Goal: find the biaxial strain in its plane at which Mo2SeS3 (single layer) has an electron affinity of 4.05 eV within 0.02 eV, using PBE calculations in VASP 6.6.1. Sampling is restricted to -0.8, 0, +0.8 and +1.6 %, with nothing in between.

First run: 0 %, giving 4.12 eV. Since the value is too high and a single run cannot tell the direction, +1.6 % is tried next, giving 4.37 eV. From the last two results, a straight line suggests roughly -0.45 %. The nearest choice is -0.8 %, which gives 4.00 eV. Closest to the target of 4.05 eV is -0.8 %, at 4.00 eV, but it still lies outside the tolerance, as does the other neighbouring setting. The two settings, -0.8 % and 0 %, bracket the target. A straight line between their results meets it at about -0.47 %.

All runs described above are listed below in the order in which they were made.

| strain (%) | electron affinity (eV) |
|---|---|
| 0 | 4.12 |
| 1.6 | 4.37 |
| -0.8 | 4.00 |